From 11 crystals of space group R3m, a crystal with an effective electron mass of 0.193 mₑ, within 0.020 mₑ, was sought. Each candidate was calculated individually with mBJ in VASP. Before the properties were calculated, each structure had been relaxed at the PBE level. Values of the band gap from earlier calculations are given for all candidates in the table that follows.

| candidate | band gap (eV) |
|---|---|
| Mg4Zn3O7 | 4.0 |
| Sc2GaIn2N5 | 2.6 |
| Cd5SeS4 | 2.1 |
| LiGaS2 | 2.5 |
| SnPbTeS | 0.7 |
| Al2AsP | 2.1 |
| RbLiTa2O6 | 3.9 |
| Al3InP4 | 1.9 |
| MgZn2Cd2S5 | 3.0 |
| HfSiC2 | 2.0 |
| Mg2Cd3Te4Se | 1.6 |

Earlier results for crystals of space group R3m had shown a tendency for those with a larger band gap to have a larger effective electron mass as well, and the search made use of this.

The first candidate was MgZn2Cd2S5, for which the effective electron mass came out as 0.288 mₑ. As the last result was too high, the search moved to a smaller band gap and took Sc2GaIn2N5 (2.6 eV), giving 0.260 mₑ. From the last two results, a straight line indicated a band gap of about 1.6 eV. Of the crystals not yet calculated, Mg2Cd3Te4Se (1.6 eV) was closest and gave 0.204 mₑ. With this result, the crystal that was looked for had been found.